Candidates are taken from 15 crystals that contain germanium and calculated one by one with UPET at the PET-OMAD-S level, until one has a Debye temperature within 20 K of 221 K. Table: mean nearest-neighbour distance per candidate, from earlier calculations.

```json
[
  {"candidate": "HfGeS", "structure": "P4/nmm", "mean nearest-neighbour distance (Å)": 2.62},
  {"candidate": "LiAlGe", "structure": "half-Heusler", "mean nearest-neighbour distance (Å)": 2.58},
  {"candidate": "NiGe2", "structure": "fluorite", "mean nearest-neighbour distance (Å)": 2.45},
  {"candidate": "Si10GeSn", "structure": "Cm", "mean nearest-neighbour distance (Å)": 2.37},
  {"candidate": "Si2Ge3Pb", "structure": "Pmn2_1", "mean nearest-neighbour distance (Å)": 2.43},
  {"candidate": "Si3Ge", "structure": "R3m", "mean nearest-neighbour distance (Å)": 2.36},
  {"candidate": "Ge6Te2Se3S", "structure": "Pm", "mean nearest-neighbour distance (Å)": 2.68},
  {"candidate": "Si8Ge2SnC", "structure": "C2", "mean nearest-neighbour distance (Å)": 2.21},
  {"candidate": "LaGe", "structure": "Pnma", "mean nearest-neighbour distance (Å)": 2.89},
  {"candidate": "YGe", "structure": "Cmcm", "mean nearest-neighbour distance (Å)": 2.80},
  {"candidate": "Si4GeSn3", "structure": "Cmm2", "mean nearest-neighbour distance (Å)": 2.48},
  {"candidate": "HfSi4GeN8", "structure": "R3m", "mean nearest-neighbour distance (Å)": 1.86},
  {"candidate": "SiGe7", "structure": "Pmn2_1", "mean nearest-neighbour distance (Å)": 2.43},
  {"candidate": "Pd2SiGe", "structure": "Pmc2_1", "mean nearest-neighbour distance (Å)": 2.46},
  {"candidate": "MgGeO3", "structure": "R-3", "mean nearest-neighbour distance (Å)": 1.90}
]
```

Earlier results for crystals that contain germanium show that those with a larger mean nearest-neighbour distance mostly have a lower Debye temperature. This guides the choice of candidates. Candidate 1: Si2Ge3Pb, result 273 K. The value is too high. Si4GeSn3, whose mean nearest-neighbour distance is larger at 2.48 Å, is calculated next and gives 290 K. Si4GeSn3 does not follow the rule of thumb: its result lies further from the target. Mean nearest-neighbour distance alone does not determine the outcome. Since the value is above the target, LiAlGe is chosen for its larger mean nearest-neighbour distance (2.58 Å). Result: 458 K. For LiAlGe, the deviation from the target increased despite the trend in mean nearest-neighbour distance. The rule of thumb does not hold in every case. Since the value is above the target, LaGe is chosen for its larger mean nearest-neighbour distance (2.89 Å). Result: 223 K. This is the crystal being searched for, and the search ends.